Using MACE-MPA-0 in MACE, we calculate the volume per atom of candidates from a set of 11 crystals that contain lead, one at a time, until one lies within 0.800 Å³ of 14.551 Å³.

Each candidate comes with a known mean atomic mass, listed below.

```
candidate            mean atomic mass (u)
KPb3 (Cu3Au type)                     165
In2PbO4 (Cc)                           72
PbTe (rock salt)                      167
Ti4Pt4SnPb3 (P-43m)                   143
RhPb (P6/mmm)                         155
ZrSnPb2O6 (R3m)                        72
HfAl2PbO6 (I-42m)                      54
KPb2IO6 (Fm-3m)                        68
CaHf2Pb2 (P4/nmm)                     162
SrGe2PbO6 (P4/mmm)                     54
CoCuRePb (F-43m)                      129
```

Among crystals that contain lead, a higher mean atomic mass mostly goes with a larger volume per atom, according to earlier results. That helps us decide which candidate to try. Our first candidate, RhPb, gives a volume per atom of 21.548 Å³. That is too high, so we move to a crystal with a lower mean atomic mass: CoCuRePb, at 129 u. It gives 15.054 Å³. This is the crystal we were looking for, so the search stops here.